Fermi velocity of Hg (P6/mmm) as a function of biaxial strain in the (11-20) plane

This search finds the biaxial strain in the (11-20) plane that brings the Fermi velocity of Hg (P6/mmm) to 11.21 ×10⁵ m/s, with a tolerance of 0.01 ×10⁵ m/s. All runs were done with PBEsol in Quantum ESPRESSO. Keep in mind that the calculations are available at -1.5, -1, -0.5 and 0 % and at no other settings.

We start at -0.5 %. This gives 11.30 ×10⁵ m/s. Too high. One run is not enough to know which way to go, so the next run is at -1.5 %. It gives 11.10 ×10⁵ m/s. A linear estimate from the last two runs puts the target near -0.95 %. We run at -1 %, the closest available setting, and get 11.21 ×10⁵ m/s. This is acceptably close to the target of 11.21 ×10⁵ m/s, so the search is complete.

Below is the complete list of runs, kept in the order in which they were done.

| strain (%) | mean Fermi velocity (×10⁵ m/s) |
|---|---|
| -0.5 | 11.30 |
| -1.5 | 11.10 |
| -1 | 11.21 |